Finding the pressure that gives TaAsO4 (Cmmm) its wanted lattice parameter c

At which pressure does the lattice parameter c of TaAsO4 (Cmmm) reach 3.1020 Å, within 0.0007 Å? Calculations with PBEsol in VASP 6.6.1 answer this. Only the settings 0, 1.5, 3 and 4.5 GPa are available for a run, and the search stays within them.

We start at 0 GPa and obtain 3.1067 Å.

At this point the value is too high. The next run uses 1.5 GPa, because pressure usually shortens the lattice parameters, and it gives 3.1021 Å.

This meets the target of 3.1020 Å within the tolerance, after two runs in total.